### Candidates among crystals that contain rubidium for a required bulk modulus

A bulk modulus of 33.11 GPa, within 3.00 GPa, was sought among 13 crystals that contain rubidium by calculating one candidate at a time with PBEsol in VASP. The volume per atom of each candidate, as known from earlier calculations, is listed in the following table.

| candidate | structure | volume per atom (Å³) |
|---|---|---|
| RbPbBr3 | cubic perovskite | 40.3 |
| RbN3 | R-3m | 23.1 |
| Rb2PdC2 | P-3m1 | 25.8 |
| Rb2PbCl6 | Fm-3m | 29.4 |
| RbCdP | P4/nmm | 26.7 |
| RbSr2AsBr2 | P-6m2 | 34.4 |
| RbZnF3 | cubic perovskite | 13.9 |
| RbSnF3 | cubic perovskite | 20.4 |
| Rb4KNaAu2O2 | P4/mmm | 29.6 |
| Rb3KI4 | Pm-3m | 47.4 |
| Rb2TaNbO6 | Fm-3m | 13.1 |
| RbPb2AsBr2 | P-6m2 | 32.5 |
| Rb4ZnP2 | R-3m | 37.1 |

For crystals that contain rubidium, earlier results indicate that the bulk modulus is mostly lower where the volume per atom is larger. This was taken into account when the candidates were chosen.

The first candidate is RbSr2AsBr2, whose bulk modulus was calculated as 25.13 GPa. A crystal with a smaller volume per atom was needed after this low value, and RbPb2AsBr2, at 32.5 Å³, was calculated, giving 30.26 GPa. The target is met by RbPb2AsBr2, at 30.26 GPa.